A target density among crystals of space group P4mm

Using VASP 6.6.1 and PBE, the density of 10 crystals of space group P4mm is calculated one candidate at a time until a value of 3.34 g/cm³ within 0.40 g/cm³ is found.

Each candidate is listed below with its known mean atomic mass.

| candidate | mean atomic mass (u) |
|---|---|
| SrAl3 | 42.1 |
| KCl | 37.3 |
| BePdP3 | 41.7 |
| Cd2S | 85.6 |
| ZrHfS3 | 73.2 |
| LiTbBr3 | 81.1 |
| BiTe3 | 147.9 |
| Re2GeSe3 | 113.7 |
| TaAu3PtIr2 | 193.1 |
| TaF | 100.0 |

For crystals of space group P4mm, earlier results indicate that the density is mostly higher where the mean atomic mass is higher. Candidates are chosen accordingly.

The search starts with TaAu3PtIr2, which gives 17.88 g/cm³.

A lower mean atomic mass is sought because the last value is too high. The candidate SrAl3 (42.1 u) is taken and gives 3.13 g/cm³.

The target of 3.34 g/cm³ is met, so this is the crystal that was looked for.